The aim was to find the strain along [100] under uniaxial stress at which the mean nearest-neighbour distance of In3Sb2P (Imm2) reached 2.6713 Å, within 0.0006 Å. This was determined by calculations with revPBE+D3 in SIESTA. Only the settings -1.5, -0.75, 0, +0.75 and +1.5 % were open to calculation.

At 0 %, the starting point, the result was 2.6755 Å. The value so far was too high. Since stretching a crystal usually moves its atoms apart, the next run used −1.5 %, which gave 2.6698 Å. The runs at −1.5 % and 0 % enclosed the target. A run at −0.75 %, lying between them, gave 2.6726 Å. The search ended without a matching setting. Between −1.5 % and −0.75 %, which were adjacent, the results bracketed 2.6713 Å without either lying within the tolerance. The nearest value, 2.6726 Å, belonged to −0.75 %. A straight line through both results crossed 2.6713 Å near −1.10 %.